## Finding a given Debye temperature among crystals that contain antimony

Which of 8 crystals that contain antimony has a Debye temperature of 224.9 K, within 7.0 K? I calculated the Debye temperature for one candidate at a time, using SevenNet-0+D3(BJ) in SevenNet. The mean nearest-neighbour distance for each candidate, from earlier calculations:

| candidate | structure | mean nearest-neighbour distance (Å) |
|---|---|---|
| KNa4AgSb2 | R-3m | 3.00 |
| Sb2As2Te5Se | R3m | 2.91 |
| In2Sb2Te5Se | R3m | 2.96 |
| Ga4SbAsP2 | Pmm2 | 2.41 |
| TaIn2SbO8 | Cm | 2.00 |
| Al2SbAs | Pmm2 | 2.53 |
| AlGaSbN3 | Cc | 1.91 |
| Sb4Te5Se | Cm | 2.97 |

In earlier results for crystals that contain antimony, the Debye temperature was mostly lower where the mean nearest-neighbour distance was larger. I took this as the guide for the search.

1. The first candidate is AlGaSbN3, with a Debye temperature of 461.7 K.
2. That is too high, so the next candidate has a larger mean nearest-neighbour distance: Sb2As2Te5Se, at 2.91 Å. It gives 134.5 K.
3. The last two results give a linear estimate of about 2.63 Å for the mean nearest-neighbour distance. Among the remaining candidates, Al2SbAs is nearest at 2.53 Å. It gives 261.8 K.

The search is finished without a match. Going by the results so far and the rule that guided the search, the mean nearest-neighbour distance of the wanted crystal should lie between 2.53 Å and 2.91 Å, and none of the untried candidates lies in that range. The closest result was that of Al2SbAs, at 261.8 K. This took three runs in total.